### Finding the pressure that gives ZrO2 (P2_1/c) a chosen band gap

Let's find the pressure at which the band gap of ZrO2 (P2_1/c) hits 4.25 eV, within 0.03 eV. We use GPAW 26.7.0 with PBEsol for each run. The list of possible settings is short: 0, 4, 8, 12 and 16 GPa. Nothing outside that list can be run.

Starting at 0 GPa, we get 3.57 eV. Starting at the edge of the available settings gave a value below what we want. Nothing lies past that edge, so the search can only continue inward, with 4 GPa. That run gives 3.72 eV.

The linear estimate from the last two runs is about 18.1 GPa. We take 16 GPa, the nearest setting we have, which gives 4.25 eV. This result is close enough to the target of 4.25 eV, which ends the search.